Which of 11 crystals that contain silicon has a volume per atom of 14.18 Å³, within 0.30 Å³? To answer this, the volume per atom was calculated for one candidate at a time with Tersoff in LAMMPS.

Each candidate's mean atomic mass, known before the search, is shown below.

| candidate | structure | mean atomic mass (u) |
|---|---|---|
| Si15Ge | P3m1 | 30.87 |
| Si5Ge | P-3m1 | 35.51 |
| Si3Ge | P-6m2 | 39.22 |
| SiGe | P-6m2 | 50.36 |
| Si11Ge | Cm | 31.80 |
| SiGe | wurtzite | 50.36 |
| SiGe | Pm | 50.36 |
| SiC3 | Imm2 | 16.03 |
| Si13Ge3 | Pm | 36.44 |
| SiGe9 | Imm2 | 68.18 |
| Si3Ge | P2/m | 39.22 |

In earlier results for crystals that contain silicon, a higher mean atomic mass usually came with a larger volume per atom. Candidates were selected with this in mind.

1. First in line is SiGe (Pm), yielding 21.27 Å³.
2. As the value is above the target, Si15Ge is chosen next for its lower mean atomic mass of 30.87 u, and it gives 20.18 Å³.
3. Too high. A crystal with a lower mean atomic mass is chosen, SiC3 (16.03 u), and gives 8.42 Å³.

Based on the results so far and the rule guiding the search, the sought crystal should have a mean atomic mass between 16.03 u and 30.87 u. None of the untried candidates falls in this interval, so the search ended without a match after three runs. The closest result was that of SiC3, at 8.42 Å³.